# Selecting one of the crystals that contain indium by its transverse speed of sound

We looked for a crystal with a transverse speed of sound of 3.1 km/s, within 0.1 km/s, among 11 crystals that contain indium. Each candidate was calculated in turn with MACE-MPA-0 in MACE 0.3.16. Previous calculations supplied the mean nearest-neighbour distance of all candidates, which are set out in the following table.

```
candidate     structure  mean nearest-neighbour distance (Å)
GaInSbAs           Pmm2                                 2.62
In2SiGeO7          C2/m                                 1.78
GaInAs2           P-4m2                                 2.58
Ga2In2Sb3As        Amm2                                 2.66
AlIn3O6             R32                                 2.03
InAg6Sn          P4/mmm                                 3.00
Ga3InAsN3          Amm2                                 2.04
GaInAg2TeSe3         P1                                 2.57
GaIn2Sb3             Pm                                 2.76
GaIn3SbP3           R3m                                 2.53
In2Ag3BiO6         C2/m                                 2.16
```

Among crystals that contain indium, a larger mean nearest-neighbour distance had mostly gone with a lower transverse speed of sound in earlier results. The choice of candidates followed this trend.

For Ga3InAsN3, the first candidate, the transverse speed of sound was 2.5 km/s. This was too low, so a crystal with a smaller mean nearest-neighbour distance was taken next: In2SiGeO7, whose mean nearest-neighbour distance was 1.78 Å. It gave 3.1 km/s. This crystal was therefore the one sought, and the search ended after two runs.